**Reaching a chosen band gap in S (P3_121) by adjusting biaxial strain in the (11-20) plane**

We want to find the biaxial strain in the (11-20) plane at which S (P3_121) attains a band gap of 1.756 eV, to within 0.010 eV. This is done with a series of calculations using PBE+D3(BJ) in VASP. The calculations, however, can only be carried out at 0, +0.8, +1.6 and +2.4 %, and at no other settings.

Starting at +2.4 %, we obtain 1.602 eV. With the first setting at the end of the range giving a value that is too low, there is only one direction left in which to look. The search therefore continues with +1.6 %, which yields 1.680 eV. A straight line through the last two runs reaches the target at about +0.82 %. The nearest available setting is +0.8 %, and there the result is 1.760 eV. Since this is within the tolerance, no further runs are needed, and the search ends after three runs.